## Volume per atom of CoSi2 (fluorite) as a function of strain along [111] under uniaxial stress

The task is to determine the strain along [111] under uniaxial stress that brings the volume per atom of CoSi2 (fluorite) to 12.43 Å³, allowing a deviation of 0.01 Å³. Each run is a PBEsol calculation in the unnamed plane-wave code. Consider only -3, -2, -1 and 0 %, since runs at any other setting are not possible here.

A first calculation at 0 % gives 12.49 Å³.
The value so far is too high. Since stretching a crystal usually gives it more volume, the next setting is −1 %. It gives 12.43 Å³.
Since this agrees with the target 12.43 Å³ within the tolerance, the search stops here.